**Searching point defects in crystals that contain molybdenum for a chosen change in volume per atom**

The aim was to find, among 13 point defects in crystals that contain molybdenum, one whose change in volume per atom is 3.8 % to within 0.2 %, calculating candidates one after another with PBE+D3(BJ) in VASP 6.6.1.

For each candidate the distance to the site's neighbours is already known from earlier calculations:

| candidate | crystal structure | defect | mean distance to neighbours (Å) |
|---|---|---|---|
| NbWMo2S8 | Pmm2 | I-doped, cell of 24 atoms | 2.745 |
| WMo2S6 | Cm | Fe-doped, cell of 27 atoms | 2.292 |
| NbW2MoS8 | Cm | 6.25% P | 2.425 |
| WMoSeS3 | P3m1 | Cl-doped, cell of 36 atoms | 2.525 |
| TiMoTe2S2 | P-6m2 | P-doped, cell of 24 atoms | 2.380 |
| MoSe2 | P6_3/mmc | Fe-doped, −2% biaxial strain in the (0001) plane, cell of 24 atoms | 2.443 |
| MoS2 | R3m | In-doped, cell of 36 atoms | 2.580 |
| W3MoSe8 | Pmm2 | Cl-doped, cell of 24 atoms | 2.503 |
| NbMoSe4 | P-6m2 | 25% Bi | 2.982 |
| NbWMo2Se8 | P3m1 | 16.7% Al | 2.581 |
| TaWMo2Se8 | Pmm2 | Sb-doped, cell of 24 atoms | 2.753 |
| TiMoSeS3 | P3m1 | Bi-doped, cell of 24 atoms | 2.741 |
| ZrMoS4 | P-6m2 | 25% Nb | 2.482 |

Among point defects in crystals that contain molybdenum, a larger distance to the site's neighbours has mostly gone with a larger change in volume per atom in earlier results, and this guides which candidate to try.

We started with Fe-doped WMo2S6, which gives -0.7 %. As this falls short of the target, we moved to Bi-doped TiMoSeS3, a crystal with a larger distance to the site's neighbours (2.741 Å), which gives 3.9 %. With this the target of 3.8 % is met within the tolerance, and this crystal is the answer.